Runs with PBE+D3(BJ) in VASP determine at which biaxial strain in the (0001) plane the volume per atom of VMoS4 (P-6m2) equals 17.28 Å³, within 0.02 Å³. Only the settings 0, +0.5, +1 and +1.5 % are available for runs.

The search begins at 0 %, with a result of 16.84 Å³. The current result is too low, and stretching a crystal usually gives it more volume. The next run therefore uses +0.5 % and yields 16.98 Å³. From a linear estimate on the last two points, the target lies at about +1.57 %. The run at the nearest setting, +1.5 %, gives 17.27 Å³. This value falls within the tolerance, and the search concludes.